**Strain along [001] under uniaxial stress required for a target density in Mn2Sb (P4/nmm)**

For Mn2Sb (P4/nmm), the strain along [001] under uniaxial stress that gives a density of 7.67 g/cm³ within 0.01 g/cm³ is determined with PBE, using GPAW 26.7.0. Runs are possible only at the following settings: -1.5, 0, +1.5 and +3 %.

A first run is made at 0 % and gives 7.82 g/cm³.

Because stretching a crystal usually lowers its density, and the value so far is too high, the search was moved to +3 %. A value of 7.67 g/cm³ was found.

The result is close enough to 7.67 g/cm³, so the search is ended. In total, two runs were made.